# Finding the strain along [111] under uniaxial stress that gives PbSe (rock salt) the wanted volume per atom

The aim here is to find the strain along [111] under uniaxial stress at which the volume per atom of PbSe (rock salt) reaches 29.32 Å³, within 0.02 Å³. The calculations use rSCAN in GPAW 26.7.0. Only the settings -3.6, -2.4, -1.2 and 0 % were available for the calculations.

We start at 0 %, which gives 29.42 Å³. The value so far is too high. Since stretching a crystal usually gives it more volume, the next setting should lie on the side that corrects this, so we try −2.4 %, which gives 29.20 Å³. Drawing a straight line through the last two results, we expect the target at about −1.1 %. The nearest setting we can use is −1.2 %. It gives 29.31 Å³. That is close enough to the target of 29.32 Å³, and the search stops after three runs.

The runs discussed so far are summarised below in the order in which they were performed.

```
strain (%)  volume per atom (Å³)
0                          29.42
−2.4                       29.20
−1.2                       29.31
```